We search among 12 crystals that contain yttrium for one with a transverse speed of sound of 3.055 km/s. A difference of 0.060 km/s is allowed. Each candidate is calculated in turn with SevenNet-l3i5 in SevenNet 0.13.0. Earlier calculations give the mean nearest-neighbour distance of each candidate. The table below lists them.

| candidate | mean nearest-neighbour distance (Å) |
|---|---|
| LaYSi2O7 (C2/m) | 1.769 |
| Y4Zr3HfO14 (R-3m) | 2.147 |
| Y2AlRe2Sb (Amm2) | 2.757 |
| NaLiY2Se4 (Cm) | 2.811 |
| YTaO4 (Cmc2_1) | 2.015 |
| LaYBe2O5 (Cc) | 1.791 |
| YCd4AsO4 (P4/mmm) | 2.345 |
| YScIn2N4 (P2/m) | 2.338 |
| Y2AsPO8 (I-4m2) | 1.753 |
| LuYSiGeO7 (P1) | 1.790 |
| Y4AlGaN6 (Cm) | 2.077 |
| YCd4SbO4 (P4/mmm) | 2.358 |

We choose the next candidate with a rule from earlier results. For crystals that contain yttrium, the transverse speed of sound is mostly lower when the mean nearest-neighbour distance is larger.

We start with NaLiY2Se4. The result is 2.273 km/s. This lies below the target. So we move to a smaller mean nearest-neighbour distance. YCd4SbO4 has 2.358 Å and gives 1.819 km/s. Against the rule of thumb, YCd4SbO4 takes us away from the target. The mean nearest-neighbour distance is not the only factor. The search continues. Since the value is too low, the next choice is Y2AsPO8, with a smaller mean nearest-neighbour distance of 1.753 Å. The result is 3.478 km/s. A linear estimate through the two most recent results gives a mean nearest-neighbour distance of about 1.907 Å. Of the candidates still available, YTaO4 lies nearest at 2.015 Å, and its result is 3.062 km/s. It is within the tolerance, so the search ends with this crystal.